Finding the pressure that gives ZrTi2Pb3O9 (Cmm2) a target density

You vary the pressure for ZrTi2Pb3O9 (Cmm2) until its density comes to 7.778 g/cm³ within 0.040 g/cm³. The calculations run in the unnamed code with PBE. You can run the calculation only at 0, 2.5, 5 and 7.5 GPa.

The first run, at 7.5 GPa, gives 8.137 g/cm³. The current value is too high. From physics we know that pressure raises the density, so 2.5 GPa is the sensible next choice. It yields 7.770 g/cm³. With this result the search is complete.